**Searching among crystals of space group P3m1 for a given maximum zone-centre phonon frequency without LO shift**

Calculations with PBEsol in VASP 6.6.1 are used to find which of 12 crystals of space group P3m1 reaches a maximum zone-centre phonon frequency without LO shift of 275.3 cm⁻¹, within 30.0 cm⁻¹. We go through the candidates one by one.

Earlier calculations provide a useful starting point. The table lists the mean nearest-neighbour distance of every candidate.

```
candidate   mean nearest-neighbour distance (Å)
Ga3In3AsP5                                2.418
ScIn3N4                                   2.131
Ca2Zn2SeS3                                2.426
CdPbSeS                                   2.631
LiSbSe2                                   2.640
BaAlGeH                                   2.148
AlIn5As3P3                                2.536
TiAlAg                                    2.810
InB2AsP2                                  2.094
CaMgZnO3                                  2.006
ScAlB2N4                                  1.668
MgBeCd2Te4                                2.664
```

A trend from earlier results guides the choice. Among crystals of space group P3m1, those whose mean nearest-neighbour distance is larger mostly have a maximum zone-centre phonon frequency without LO shift that is lower.

1. Our first calculation is for InB2AsP2. The maximum zone-centre phonon frequency without LO shift is 706.7 cm⁻¹.
2. Too high. To bring the value down, we move to a larger mean nearest-neighbour distance. The next candidate is AlIn5As3P3 with 2.536 Å, and it gives 359.0 cm⁻¹.
3. A linear estimate from the last two results points to a mean nearest-neighbour distance of about 2.642 Å. Among the remaining crystals, LiSbSe2 is closest at 2.640 Å, and it yields 220.3 cm⁻¹.
4. Following the straight line through the last two results leads to a mean nearest-neighbour distance near 2.599 Å. The best match left is CdPbSeS, at 2.631 Å. Its value is 271.1 cm⁻¹.

This crystal meets the target of 275.3 cm⁻¹. The search took four runs.